The task is to find, among 11 films with (11-20) faces, a crystal with a surface energy of 1.00 J/m², within 0.06 J/m². Candidates are calculated one after another with PBEsol in the unnamed plane-wave code.

The table below lists the mean nearest-neighbour distance of every candidate, taken from earlier calculations.

| candidate | crystal structure | film | mean nearest-neighbour distance (Å) |
|---|---|---|---|
| MgTe(11-20) | NiAs type | 12.5 Å | 2.8604 |
| TaSi3Ge2C2(11-20) | P3m1 | 6.7 Å | 2.0250 |
| Ga2AsP(11-20) | P3m1 | 3.9 Å | 2.3153 |
| AlInSbP(11-20) | R3m | 8.4 Å | 2.4989 |
| GaInP2(11-20) | R-3m | 7.5 Å | 2.4543 |
| Sr2ScBiO6(11-20) | R-3 | 5.8 Å | 2.0848 |
| HfTiCN(11-20) | R-3m | 6.3 Å | 2.0427 |
| GaAs(11-20) | wurtzite | 12.0 Å | 2.4280 |
| AlGaInP3(11-20) | P3m1 | 7.9 Å | 2.3655 |
| Zn5Te4Se(11-20) | R3m | 4.2 Å | 2.5002 |
| Ti3AlN4(11-20) | P3m1 | 6.4 Å | 1.8764 |

In earlier results for films with (11-20) faces, the mean nearest-neighbour distance and the surface energy mostly move in opposite directions: a larger mean nearest-neighbour distance goes with a lower surface energy. This is used to select the next candidate.

1. Starting with MgTe(11-20), the surface energy is found to be 0.50 J/m².
2. This is too low, so a crystal with a smaller mean nearest-neighbour distance is chosen next: Zn5Te4Se(11-20), with a mean nearest-neighbour distance of 2.5002 Å. It gives 0.27 J/m².
3. This departs from the rule of thumb: Zn5Te4Se(11-20) lies further from the target. The mean nearest-neighbour distance is thus not the only factor, and the search proceeds. Since the value lies below the target, Ga2AsP(11-20) follows, with its smaller mean nearest-neighbour distance of 2.3153 Å. It yields 0.58 J/m².
4. The last two results indicate, by a linear estimate, a mean nearest-neighbour distance of roughly 2.0648 Å. Among those left, Sr2ScBiO6(11-20) with 2.0848 Å is nearest, and its result is 1.03 J/m².

The result falls within the tolerance, and the search among the crystals stops here after four runs.